The aim is to find, among 11 crystals of three elements, a crystal whose isotopically pure lattice thermal conductivity at 300 K is 3.53 W/(m K), to within 0.30 W/(m K). Candidates are calculated one after the other using PBEsol in GPAW.

From earlier calculations, the candidates have the following values of transverse speed of sound.

| candidate | structure | transverse speed of sound (km/s) |
|---|---|---|
| CaCd2P2 | P-3m1 | 2.8 |
| Ca3PCl3 | Pm-3m | 3.5 |
| Ca2MgS3 | P-3m1 | 4.0 |
| KMgF3 | cubic perovskite | 3.9 |
| Cd2SeS | P-4m2 | 1.8 |
| LiZnP | half-Heusler | 3.8 |
| CaClF | P4/nmm | 3.1 |
| MgCdSe2 | P-4m2 | 1.8 |
| ZnSiN2 | R-3m | 4.7 |
| CsYSe2 | R-3m | 2.2 |
| Cs2PtCl6 | Fm-3m | 1.3 |

Among crystals of three elements, a higher transverse speed of sound has mostly gone with a higher isotopically pure lattice thermal conductivity at 300 K in earlier results. That is a useful guide for picking the next candidate. The search starts with ZnSiN2, which gives 13.10 W/(m K). To bring the value down, a crystal with a lower transverse speed of sound is needed. CsYSe2, with a transverse speed of sound of 2.2 km/s, gives 2.50 W/(m K). A linear estimate from the last two results points to a transverse speed of sound of about 2.4 km/s. CaCd2P2, at 2.8 km/s, is the nearest of those left, and its result is 3.64 W/(m K). The result falls within the tolerance, so this crystal is the answer and no more candidates need checking.